This search looked for the biaxial strain in the (100) plane that brought the mean nearest-neighbour distance of ScAlO3 (Cm) to 1.8841 Å, within 0.0006 Å, using PBE calculations in VASP 6.6.1. No runs were possible at settings other than -2, -1, 0, +1 and +2 %.

At 0 %, the first result was 1.8786 Å.

The value so far was too low. Since stretching a crystal usually moves its atoms apart, the next run used +2 %, which gave 1.8841 Å.

Since this lay within the tolerance, the search was complete.